I wanted to find the strain along [11-20] under uniaxial stress at which Zn2CdS3 (P3m1) has a mean nearest-neighbour distance of 2.3808 Å (tolerance 0.0004 Å), so I ran Quantum ESPRESSO with PBE at several settings. I can't choose the setting freely. The runs can be done at -3, -1.5, 0, +1.5 and +3 % and at no other values.

At 0 %, the first result was 2.3847 Å. The last result was too high, and since stretching a crystal usually moves its atoms apart, −3 % was the sensible next setting. That run gave 2.3773 Å. Following a straight line through the last two results, I expected the target near −1.6 %. So I tried −1.5 %, the nearest setting, and got 2.3807 Å. That falls within the tolerance, so I did not need further runs. It took three runs in all.